## Finding the pressure that gives TaCr5N6 (P-6m2) a chosen volume per atom

The task is to find the pressure at which TaCr5N6 (P-6m2) has a volume per atom of 8.087 Å³. A result within 0.010 Å³ counts. We use PET-OMAD-S in UPET 0.3.1. Our choice is limited to 0, 3, 6 and 12 GPa. Any other setting is outside what we can compute.

We begin with a run at 0 GPa. It returns 8.371 Å³. We are too high at the moment. Recall that pressure lowers the volume per atom. This points us to 3 GPa, which gives 8.294 Å³. Fit a straight line to the last two points. The target falls at roughly 11.1 GPa. So we run at 12 GPa, the nearest setting. We get 8.084 Å³. The result lies within the tolerance. The search is over after three runs.